## Finding the strain along [110] under uniaxial stress that gives TiO2 (I4_1/amd) the wanted band gap

Our question is this: which strain along [110] under uniaxial stress brings the band gap of TiO2 (I4_1/amd) to 2.08 eV, to within 0.01 eV? To find out, we run calculations with PBE in VASP. For this question, the runs are limited to -2, -1, 0, +1 and +2 %. Other settings cannot be computed here.

For a start, we try 0 %, which gives 2.06 eV.

Since the value is too low and we do not yet know which way to go, we add a run at -2 %, which gives 2.11 eV.

The linear estimate from the last two runs is about -0.8 %. The closest setting we can use is -1 %, which gives 2.08 eV.

That is close enough to the target of 2.08 eV, so the search stops here after three runs.